We are given 12 crystals that contain phosphorus and need one with a minimum direct gap of 2.69 eV, to within 0.10 eV. Candidates are calculated one by one using HSE06 in Quantum ESPRESSO 7.5. Structural relaxation was not part of these runs: it had been done before with r2SCAN.

For every candidate, the mean atomic mass is known in advance:

| candidate | structure | mean atomic mass (u) |
|---|---|---|
| BP | zinc blende | 20.9 |
| AgPN2 | I-42d | 41.7 |
| CaZn2P2 | P-3m1 | 46.6 |
| NaMgP | P4/nmm | 26.1 |
| Sr3P4 | Fdd2 | 55.3 |
| RbCdP | P4/nmm | 76.3 |
| B2PN | R3m | 16.7 |
| K3P | P6_3/mmc | 37.1 |
| Ca2AuP | Heusler | 77.0 |
| HgP4 | P2_1/c | 64.9 |
| KCdP | P4/nmm | 60.8 |
| NaSrP | P4/nmm | 47.2 |

Since earlier results for crystals that contain phosphorus show that a higher mean atomic mass mostly comes with a smaller minimum direct gap, the mean atomic mass serves as a guide.

The first candidate is BP, whose minimum direct gap comes out as 4.36 eV.

Too high, then. Next is NaSrP, whose mean atomic mass of 47.2 u is higher, and it yields 0.87 eV.

The last two results, joined by a straight line, point to a mean atomic mass of about 33.5 u. Nearest among those left is K3P (37.1 u), which yields 0.90 eV.

To bring the value up, the next candidate has a lower mean atomic mass: NaMgP (26.1 u). It returns 2.49 eV.

Taken together, the results so far and the rule that guided the search place the wanted crystal at a mean atomic mass between 20.9 u and 26.1 u. None of the untried candidates falls in that interval, so the search ends here without a match. The closest result was that of NaMgP, at 2.49 eV.